**The biaxial strain in the (001) plane needed for a chosen density in YSc2InN4 (Pmm2)**

For YSc2InN4 (Pmm2), which biaxial strain in the (001) plane brings the density to 6.05 g/cm³, within 0.02 g/cm³? We calculate it with PBEsol, using VASP. The available runs are at -2, -1, 0, +1 and +2 % only.

At 0 % the result is 5.88 g/cm³. We are too low at the moment. We know that stretching a crystal usually lowers its density. That points to -1 %, which gives 5.96 g/cm³. Drawing a line through the last two points puts the target near -2.1 %. We take -2 %, the closest option, and get 6.05 g/cm³. That is inside the tolerance. No further runs are needed.